Here is the question. At which biaxial strain in the (0001) plane does the density of states near the Fermi level of Re (hcp) reach 0.95 states/eV per atom, within 0.01 states/eV per atom? We answer it with PBE calculations in Quantum ESPRESSO 7.5. There are runs at -2.4, -1.2, 0, +1.2 and +2.4 %. Those are the only settings we can use.

First try: +1.2 %. That gives 0.88 states/eV per atom.

We are below the target. To learn which way to move, we run at -1.2 %. The result is 0.77 states/eV per atom.

The last two runs define a straight line. That line reaches the target around +2.7 %. So we go to +2.4 %, which gives 0.95 states/eV per atom.

That is close enough to the target. The search took three runs.